Calculations with PBEsol in VASP 6.6.1 were used to establish at which biaxial strain in the (001) plane the density of states near the Fermi level of FeNi (P4/mmm) comes to 0.73 states/eV per atom, with a tolerance of 0.02 states/eV per atom. Only the settings -4.5, -3, -1.5 and 0 % can be used for the runs.

At −4.5 %, the first calculation yielded 0.76 states/eV per atom. A value that was too high was obtained with the first run, which used an extreme setting. Settings on one side only are left to be tried. −1.5 % was run next and yielded 0.64 states/eV per atom. With the target between the values at −4.5 % and −1.5 %, an intermediate setting of −3 % was chosen. This yielded 0.68 states/eV per atom. It was found that 0.73 states/eV per atom falls between the results for −4.5 % and −3 %, which are neighbouring settings, while neither result is within the tolerance. The search was therefore ended without a match. −4.5 % is the closest, at 0.76 states/eV per atom. A linear estimate places the target at about −3.9 %.